Which biaxial strain in the (001) plane gives Cd2Hg2Te2SeS (Pmm2) an in-plane stress of -0.495 GPa, within 0.060 GPa? Runs with Stillinger-Weber in LAMMPS 22 Jul 2025 settle it. Calculations are limited to the settings -1, -0.5, +0.5 and +1 %.

The first run, at +1 %, gives 0.609 GPa. So far the result is too high, and more stretching needs more tensile stress. The search therefore moves to -0.5 % and obtains -0.313 GPa. A straight line through the last two runs reaches the target near -0.80 %. The nearest available setting is -1 %, which gives -0.630 GPa. The target -0.495 GPa is bracketed by the neighbouring settings -1 % and -0.5 %, but neither result is close enough, so the search stops without a hit. -1 % is closest at -0.630 GPa. Interpolating linearly yields about -0.79 %.